Search over biaxial strain in the (11-20) plane for a set volume per atom in MoSiGe (P3_212)

Runs with PBEsol in VASP are used to pin down the biaxial strain in the (11-20) plane at which the volume per atom of MoSiGe (P3_212) equals 14.34 Å³, to within 0.03 Å³. For reference, the available settings are -1.5, -0.75, 0, +0.75 and +1.5 %, and no others.

A first calculation at +0.75 % comes out at 14.19 Å³. Current result too low. Physically, stretching a crystal usually gives it more volume. That points towards +1.5 %, which returns 14.35 Å³. This meets the target of 14.34 Å³ to within the tolerance, and the search ends. Exactly 14.34 Å³ would fall at about +1.453 %, interpolating between the runs.